Finding the thickness of a film with (010) faces that gives Cd3HgTe4 (Cm) its wanted minimum direct gap

For Cd3HgTe4 (Cm), we search for the thickness of a film with (010) faces that yields a minimum direct gap of 1.6 eV within 0.1 eV, running PBEsol calculations in Quantum ESPRESSO. Only the settings 4.6, 6.9, 9.2 and 11.5 Å enter the calculations, so the answer must come from among them.

The first run, at 9.2 Å, gives 1.4 eV.
The first value is too low, but the way up is not yet clear. A run at 11.5 Å gives 1.2 eV.
The last step goes the wrong way, so the next run lies on the other side, at 6.9 Å, and gives 1.6 eV.
With this result inside the tolerance, the search concludes.